The band gap of crystals that contain aluminium: a targeted search

Which of 15 crystals that contain aluminium has a band gap of 0.61 eV, within 0.10 eV? The band gap was calculated for one candidate at a time with LDA in SIESTA 5.4.2. Structural relaxation was carried out beforehand with r2SCAN, and the resulting structures were used without further change.

The mean atomic mass is available for all candidates and is tabulated here.

\begin{tabular}{lrr}
\hline
candidate & structure & mean atomic mass (u) \\
\hline
ZnAlGaSe4 & I-4 & 68.3 \\
Al3Cu3Ru4 & C2/m & 67.6 \\
HfAl2Cu2SnO8 & Imm2 & 43.3 \\
AlBPN & P3m1 & 20.7 \\
Al7NiPt2Ru4 & P4mm & 74.4 \\
AlGaIn2S6 & R3 & 51.9 \\
Ti3Al3CoIr2Ru3 & Imm2 & 80.9 \\
AlN & wurtzite & 20.5 \\
Y2ScAlInN5 & Imm2 & 43.5 \\
Y3AlInN5 & Imm2 & 47.9 \\
Sr2NbAlO6 & P4/mmm & 39.1 \\
Al5Ga3Sb4As4 & Cm & 70.7 \\
Al2NiPt & I4/mmm & 76.9 \\
Ga3AlN4 & Cm & 36.5 \\
AlRh3 & P6\_3/mmc & 83.9 \\
\hline
\end{tabular}

Among crystals that contain aluminium, a higher mean atomic mass has in earlier results mostly gone together with a smaller band gap, and the search makes use of this. The first candidate is Y3AlInN5, whose band gap comes out as 0.77 eV. The next candidate is AlGaIn2S6, selected for its higher mean atomic mass of 51.9 u, since the previous value was too high. Its result is 0.63 eV. Since the value is within the tolerance, this crystal is identified as the one sought, and no further candidates need to be examined.